Tuning the in-plane stress of PtRh (R-3m) through the biaxial strain in the (0001) plane

The task was to set the biaxial strain in the (0001) plane so that PtRh (R-3m) had an in-plane stress of 6.6 GPa, within 0.7 GPa. Calculations with PBE in CP2K answered it. Runs were possible only at -1.6, -0.8, +0.8 and +1.6 %.

At +0.8 %, the first run gave 3.5 GPa.

The current value was too low. The next step followed from the fact that more stretching needs more tensile stress. We chose +1.6 %. It gave 6.6 GPa.

This was within the tolerance. The search stopped.